**Finding the share of Zn replaced by Cd that gives ZnS (wurtzite) the wanted lattice parameter a**

I looked for the share of Zn replaced by Cd that brings the lattice parameter a of ZnS (wurtzite) to 4.034 Å, within 0.020 Å, using PET-OMat-S+D3(BJ) in UPET 0.3.1. We can only run at 0, 33.3, 66.7, 83.3 and 100 %, which means the closest match among those is the best we can report.

First run: 100 %, giving 4.154 Å.

That first value was too high, and because it came from the setting at the edge of the range, there's just one direction left to try. 66.7 % came next and gave 4.035 Å. That sits within the tolerance of the target, so no further runs are needed. Total: two runs.